We want the strain normal to the plane of SiC (zinc blende) to be 0.6 %, give or take 0.1 %. The setting we change is the biaxial strain in the (111) plane. Each run is a PBE calculation in Quantum ESPRESSO. Pick from -3, -1.5, +1.5 and +3 %. Those are the only settings we can run.

At −1.5 %, the first run gives 0.3 %. The last value was too low. Since a crystal that is stretched in a plane usually gets thinner across it, the right move is toward −3 %. The result there is 0.6 %. Good, that is within the tolerance. No more runs are needed.